# Tuning the mean nearest-neighbour distance of Al4RuOs (C2/m) through the shear strain between [010] and [100]

To find the shear strain between [010] and [100] at which Al4RuOs (C2/m) attains a mean nearest-neighbour distance of 2.573 Å, within 0.002 Å, we performed a series of PBE calculations with CP2K. Since runs are possible only at 0, +1.2, +2.4 and +3.6 %, the answer is restricted to these values.

The search started from +1.2 %, which gives a value of 2.599 Å.

This value is too high, and since a single run does not show in which direction to proceed, a second calculation was performed at 0 %, giving 2.609 Å.

A straight line through the last two results reaches the target at about +4.3 %. The nearest available setting is +3.6 %, which gives 2.573 Å.

This is close enough to the target of 2.573 Å to fall within the tolerance, which ended the search.